## Screening crystals of space group P4/mmm for a target shear modulus

Goal: find a crystal among 8 crystals of space group P4/mmm with a shear modulus of 125.4 GPa ± 5.0 GPa. Each candidate gets its own SCAN run in VASP.

Here is the mean nearest-neighbour distance for each candidate, taken from earlier calculations.

| candidate | mean nearest-neighbour distance (Å) |
|---|---|
| Ba2ZrPbO6 | 2.280 |
| ZrAl2PbO6 | 1.982 |
| SnPb3Te3Se | 3.135 |
| Pb2SeS | 3.025 |
| CaZrAl2O6 | 1.964 |
| Ba2ZrSnO6 | 2.243 |
| YAlN2 | 2.280 |
| SrZrAl2O6 | 1.977 |

Guide for the choice: in earlier results for crystals of space group P4/mmm, those with a larger mean nearest-neighbour distance mostly have a lower shear modulus.

I started with Ba2ZrPbO6, which gives a shear modulus of 86.5 GPa. The result is below the target, so the next candidate should have a smaller mean nearest-neighbour distance. CaZrAl2O6 has 1.964 Å and comes out at 154.1 GPa. The last two results, joined by a straight line, point to a mean nearest-neighbour distance of about 2.098 Å. Among the candidates left, ZrAl2PbO6 is nearest, with 1.982 Å, and gives 142.1 GPa. Too high. Going to a larger mean nearest-neighbour distance, I picked Ba2ZrSnO6 (2.243 Å), which gives 105.2 GPa. Nothing found after four runs. The goal was 125.4 GPa, and the results point to a mean nearest-neighbour distance somewhere between 1.982 Å and 2.243 Å. No candidate left to try sits in that range. The nearest value came from ZrAl2PbO6, with 142.1 GPa.